For V3Si (Pm-3n), the share of V replaced by Cr was sought at which the formation energy equals −0.38 eV/atom to within 0.02 eV/atom, using GPAW 26.7.0 with r2SCAN. Calculations are available only at 0, 16.7, 50, 83.3 and 100 %.

The first run, at 100 %, gave −0.14 eV/atom. The first run was made at the extreme end of the available settings, and its result was too high. Only settings on one side therefore remain, and 83.3 % was taken next. It gave −0.22 eV/atom.

A linear estimate from the last two results places the target near 50 %. The closest available setting is 50 %, which gave −0.37 eV/atom. This is within the tolerance of the target, and the search was ended after three runs.